I wanted one of 9 crystals of space group Pnnm with a formation energy of −1.502 eV/atom, within 0.090 eV/atom. The candidates were calculated one by one with PBE+U in VASP.

Here is the volume per atom for each candidate, taken from earlier calculations:

| candidate | volume per atom (Å³) |
|---|---|
| MnCr2Ge2O6 | 12.85 |
| Rb3GdB2O6 | 16.52 |
| MnHg4B2O6 | 16.17 |
| Li4MnB2O6 | 9.59 |
| CaGd2Au7Si4 | 19.41 |
| GdEr2Al2 | 25.67 |
| Sr2GdAu8Sn3 | 23.60 |
| SrGd2Tl2P4 | 27.79 |
| EuFe4Sn2 | 18.53 |

Among crystals of space group Pnnm, the earlier data show volume per atom and formation energy mostly rising together: a larger volume per atom usually means a higher formation energy. The choice of candidates follows that.

First up: Li4MnB2O6, with a formation energy of −2.543 eV/atom. That's too low, so next is a crystal with a larger volume per atom: MnHg4B2O6, at 16.17 Å³. It gives −1.476 eV/atom. This crystal fits −1.502 eV/atom, which means the search is over after two runs.